We look for a crystal among 10 crystals that contain zinc whose minimum direct gap is 2.48 eV, to within 0.08 eV. Each candidate is calculated separately with PBEsol, using CP2K. Structural relaxation was done beforehand, with HSE06.

Each candidate is listed below with its mean atomic mass, which is known in advance.

```json
[
  {"candidate": "ZnCd4Te4Se (I-4m2)", "mean atomic mass (u)": 110.4},
  {"candidate": "TiZn2SnO6 (R3)", "mean atomic mass (u)": 39.3},
  {"candidate": "HfZn2SnO6 (R3)", "mean atomic mass (u)": 52.4},
  {"candidate": "Zn2GeSnO6 (R3)", "mean atomic mass (u)": 41.8},
  {"candidate": "Zn2SiSnO6 (R3)", "mean atomic mass (u)": 37.4},
  {"candidate": "MgZn2P2 (P-3m1)", "mean atomic mass (u)": 43.4},
  {"candidate": "TaZn2N3 (Cmc2_1)", "mean atomic mass (u)": 59.0},
  {"candidate": "Sr2ZnBiP (P2_1/m)", "mean atomic mass (u)": 96.1},
  {"candidate": "SrZnO2 (Pnma)", "mean atomic mass (u)": 46.2},
  {"candidate": "ZnAl4As4Se (R3m)", "mean atomic mass (u)": 55.2}
]
```

The choice is guided by earlier results for crystals that contain zinc. In those, crystals with a higher mean atomic mass mostly show a smaller minimum direct gap.

The first candidate is Zn2GeSnO6. Its minimum direct gap comes out as 1.97 eV. The value falls short of the target. A candidate with a lower mean atomic mass is Zn2SiSnO6 (37.4 u), and its result is 2.51 eV. This value matches the target of 2.48 eV, so the crystal is the one sought, and we stop here.